# Finding the biaxial strain in the (111) plane that gives CaTe (rock salt) the wanted density

We searched for the biaxial strain in the (111) plane that brings the density of CaTe (rock salt) to 4.555 g/cm³ within 0.010 g/cm³, calculating each setting with PET-OMAD-S in UPET. The available runs are restricted to -3, -2, -1 and 0 %, and intermediate settings were not computed.

We started at -2 %, which gives 4.581 g/cm³. So far the result is too high. Because stretching a crystal usually lowers its density, the search continued with -1 % and obtained 4.525 g/cm³. The search ends without a match. The settings -2 % and -1 % are neighbours, and the target of 4.555 g/cm³ falls between their results, yet both miss the tolerance. The closest result, 4.581 g/cm³, comes from -2 %. Interpolating linearly between the two suggests about -1.5 %.